At which share of Te replaced by Se does the volume per atom of Ag2As2Te3S3 (Cm) reach 28.3 Å³, within 0.2 Å³? Calculations with PBE in GPAW answer this. Runs are possible at 0, 33.3, 66.7 and 100 % and at no other setting.

We start at 33.3 %. The result is 28.9 Å³. The value is above the target. With only one run, the direction is not yet known, so we try 100 % as well and obtain 26.4 Å³. The results at 33.3 % and 100 % enclose the target. A run at 66.7 %, in between, gives 28.4 Å³. At 66.7 %, the value is 28.4 Å³, which meets the target of 28.3 Å³. The search took three runs. For exactly 28.3 Å³, interpolation between the runs gives a setting of about 68.4 %.